# Search over biaxial strain in the (001) plane for the wanted density of VPd3 (I4/mmm)

For VPd3 (I4/mmm), we are looking for the biaxial strain in the (001) plane that gives a density of 10.861 g/cm³ within 0.010 g/cm³. Each run is a PBEsol calculation in VASP. For now, the set of settings we can run is limited to -1, 0, +1 and +2 %.

The first run, at 0 %, gives 10.945 g/cm³. Our current value is too high, and stretching a crystal usually lowers its density. That tells us which side to search, so the next setting was +1 %, giving 10.856 g/cm³.

That result falls inside the tolerance, which completes the search. An interpolation between the runs puts the setting for exactly 10.861 g/cm³ at about +0.94 %.